Calculations with r2SCAN in VASP, one candidate at a time, are to find which of 9 crystals that contain tungsten has a density of 15.6 g/cm³ within 0.3 g/cm³. The candidates and their known mean atomic mass are these:

```
candidate                 mean atomic mass (u)
W5Mo3 (P2)                                 151
Al2W (antifluorite)                         79
WMo3N2 (Imm2)                               83
SrWO3 (cubic perovskite)                    64
TaW2CN2 (P3m1)                              98
TaNbW2Se8 (Pm)                             106
Ta2NbWO8 (Pmmm)                             64
PdWGe (P4/nmm)                             121
W3Si4Ge2 (C2/m)                             90
```

The choice is guided by earlier results for crystals that contain tungsten, in which the density is mostly higher where the mean atomic mass is higher.

The first candidate is W3Si4Ge2, with a density of 10.7 g/cm³. The result is too low, which points to a higher mean atomic mass. The next candidate is therefore PdWGe, with a mean atomic mass of 121 u, and it gives 12.5 g/cm³. Since the result is too low, W5Mo3 is taken next, with its higher mean atomic mass of 151 u. It gives 15.8 g/cm³. The crystal sought is thus found, its value meeting the target of 15.6 g/cm³ within the tolerance.